### Selecting one of the crystals that contain sulfur by minimum direct gap

This section records a search among 11 crystals that contain sulfur for one with a minimum direct gap of 0.64 eV, within 0.10 eV. Each candidate was calculated in turn with LAK in VASP. All calculations start from structures that I relaxed earlier with PBE. I already had the mean atomic mass for each candidate, as given below.

| candidate | mean atomic mass (u) |
|---|---|
| Mg3CdS4 (Pm-3m) | 39.20 |
| MgCdS2 (P3m1) | 50.21 |
| Ge2TeS (Pm) | 76.23 |
| MgCd4TeS4 (I-4m2) | 72.98 |
| Zr3HfS8 (P-4m2) | 59.05 |
| SiGeS4 (I-4) | 38.16 |
| HfPbSO2 (P4/mmm) | 89.95 |
| Sn3Pb4Se2S5 (R3m) | 107.37 |
| Zn6Se5S (P3m1) | 68.27 |
| HgSO4 (F-43m) | 49.44 |
| Ge2SeS (R-3m) | 64.07 |

I relied on a trend seen in earlier results for crystals that contain sulfur: where the mean atomic mass is higher, the minimum direct gap mostly falls.

For the first candidate, Ge2TeS, the minimum direct gap is 0.22 eV.

Too low, so I looked for a lower mean atomic mass and took Zn6Se5S (68.27 u). The result is 2.23 eV.

A straight line through the last two results puts the target at a mean atomic mass of about 74.57 u. Of the remaining candidates, MgCd4TeS4 comes closest (72.98 u), and it gives 1.33 eV.

After three runs, the search ends without a match. From the results so far and the rule that guided the search, I expected the wanted crystal to have a mean atomic mass between 72.98 u and 76.23 u, but none of the untried candidates falls in that range. The closest result was that of Ge2TeS, at 0.22 eV.